## Which of the crystals of space group P6/mmm that contain germanium has the wanted formation energy

This record follows a search through 8 crystals of space group P6/mmm that contain germanium for a formation energy of -0.5126 eV/atom, within 0.0100 eV/atom. Each candidate is calculated in turn with LDA, using VASP 6.6.1. The table below gives the mean atomic mass of every candidate, which is known beforehand.

```
candidate  mean atomic mass (u)
LaEuGe4                   96.90
NiGe                      65.66
SrLaGe4                   86.17
TaCo6Ge6                  74.64
EuGe2                     99.07
LaGe2                     94.72
MnFeGe2                   64.01
SrGe2                     77.63
```

For crystals of space group P6/mmm that contain germanium, earlier results suggest that a higher mean atomic mass usually comes with a lower formation energy, and the search follows this.

The first candidate is NiGe, whose formation energy comes out at -0.2979 eV/atom. The value is too high, which points to a higher mean atomic mass. The next choice, SrLaGe4 at 86.17 u, yields -0.5976 eV/atom. The last two results, joined by a straight line, suggest a mean atomic mass of about 80.35 u. Among those left, SrGe2 (77.63 u) is closest. The result is -0.5058 eV/atom. This is the crystal we were looking for, and the search ends here.